A target minimum direct gap among crystals that contain aluminium

The aim is to find which of 10 crystals that contain aluminium has a minimum direct gap of 5.46 eV to within 0.10 eV. Candidates are taken one at a time and calculated with PBE in Quantum ESPRESSO. From earlier calculations, the volume per atom of each candidate is already known. The values are listed below.

| candidate | volume per atom (Å³) |
|---|---|
| LaSc2AlO6 (R3) | 12.26 |
| AlIn3P4 (R3m) | 24.91 |
| Al2SiO5 (Cmcm) | 9.53 |
| Al2GaSbAs2 (Cm) | 25.63 |
| YSc2Al2N5 (Cm) | 11.10 |
| Al2AsP (Pm) | 22.16 |
| Al3InO6 (R3) | 9.74 |
| Al4AsP3 (Amm2) | 21.50 |
| Al2GaAsN2 (P2_1) | 14.17 |
| AlIn3N4 (Pm-3m) | 12.03 |

In crystals that contain aluminium, as earlier results show, the minimum direct gap mostly decreases as the volume per atom becomes larger. This served as our guide in the search. First we calculate YSc2Al2N5 and obtain 1.46 eV. The last result falls short, so we go to Al2SiO5, where the volume per atom is smaller (9.53 Å³). The calculation gives 5.45 eV. This crystal therefore meets the requirement, which completes the search after two runs.